### Finding the share of Te replaced by Se that gives WTe2 (P6_3/mmc) the wanted mean nearest-neighbour distance

I want to find the share of Te replaced by Se at which the mean nearest-neighbour distance of WTe2 (P6_3/mmc) reaches 2.55 Å, within 0.01 Å, using rev-vdW-DF2 calculations in VASP. My runs have to be done at one of 0, 25, 50, 75 and 100 %.

Starting at 0 %, I get 2.74 Å. My starting point was already at the end of the range, and the result there was too high. That leaves only one direction to go, so the next run was 25 %, which gave 2.68 Å.

A straight line through the last two runs reaches the target at about 79 %. The nearest setting available is 75 %, which gives 2.58 Å. The last two runs, joined by a straight line, point to about 90 %. The closest I can take is 100 %, which gives 2.55 Å. That matches 2.55 Å within tolerance. Done.